This search looks for the biaxial strain in the (0001) plane that brings the maximum zone-centre phonon frequency without LO shift of CdHgS2 (P3m1) to 310 cm⁻¹ within 1 cm⁻¹. All runs use LDA in SIESTA. Runs are possible at -0.75, 0, +0.75 and +1.5 % only, so the answer has to be one of these settings.

With the setting at +0.75 %, the first result is 306 cm⁻¹. The result lies below the target. To find out which way to move, the next run is made at 0 %, which gives 310 cm⁻¹. With this value inside the tolerance, the search stops after two runs.